## Which of the crystals that contain nickel has the wanted formation energy?

Consider 14 crystals that contain nickel. Using PBEsol in VASP, we calculate the formation energy candidate by candidate until one reaches -0.111 eV/atom within 0.020 eV/atom. Each candidate is listed below together with its mean atomic mass, which is known beforehand.

| candidate | mean atomic mass (u) |
|---|---|
| Co3Ni3Pt2 (C2/m) | 92.9 |
| Al2CoNi (P3m1) | 42.9 |
| Ni8Pd3Pt (C2/m) | 82.0 |
| TiAlNi4 (F-43m) | 51.6 |
| CoNi2Pd (I-4m2) | 70.7 |
| Fe2CoNi (I4/mmm) | 57.3 |
| NiPtRh2 (P3m1) | 114.9 |
| Al2NiCu2 (R3m) | 47.9 |
| InNi3AgBi (P3m1) | 101.3 |
| CoNi (P4/nmm) | 58.8 |
| CoNi (CsCl type) | 58.8 |
| Co2Ni3Pt3 (P4mm) | 109.9 |
| Co3NiSi2 (Amm2) | 48.6 |
| Al2NiRu (Heusler) | 53.4 |

To guide the choice, we use what earlier results for crystals that contain nickel show, namely that a higher mean atomic mass usually comes with a higher formation energy.

For CoNi2Pd, our first candidate, the result is 0.045 eV/atom. We are above the target and therefore move to a lower mean atomic mass. For Fe2CoNi, at 57.3 u, we find 0.006 eV/atom. The value lies above the target, so the next candidate should have a lower mean atomic mass. We take Al2CoNi, with 42.9 u, and obtain -0.117 eV/atom. The result meets the condition, so this is the crystal sought, found after three runs.